At which share of Mg replaced by In does the density of states near the Fermi level of Na2MgPb (P6_3/mmc) come to 0.252 states/eV per atom, within 0.010 states/eV per atom? The question was answered with PBE calculations carried out in VASP. Runs are available at 25, 50, 75 and 100 % and at no other settings, which means the setting in question can only be one of these.

At 50 %, the first value obtained is 0.343 states/eV per atom.

This is too high, and since one run alone does not show which way to go, a second run is made at 25 %, giving 0.253 states/eV per atom.

The result is within the tolerance of the target, which concludes the search.